For TaBi2SbO8 (Cm), the biaxial strain in the (010) plane giving a density of 8.18 g/cm³ within 0.02 g/cm³ is located by calculations with SevenNet-0 in SevenNet. Calculations are available only at the following settings: -0.75, 0, +0.75 and +1.5 %.

Starting at 0 %, the calculation returns 8.29 g/cm³.

It is known that stretching a crystal usually lowers its density. As the value was too high, the search moved to +1.5 %, and the result was 8.09 g/cm³.

A linear estimate based on the last two runs points to about +0.82 %, and the nearest available setting, +0.75 %, yields 8.19 g/cm³.

This meets the target within the tolerance. In total, three runs were needed.